Calculations with revPBE+D3(BJ) in CP2K determine at which number of layers the band gap of CdCl2 (R-3m) reaches 3.72 eV within 0.02 eV. Computations were restricted to 1, 2, 3 and 5 layers.

We start at 2 layers, which gives 3.85 eV. This exceeds the target, and a single point does not show which way to move. A run at 1 layer gives 4.07 eV.

Reversing direction, the run at 3 layers gives 3.72 eV, as the last step had moved away from the target. This lies within tolerance, so the search stops after three runs.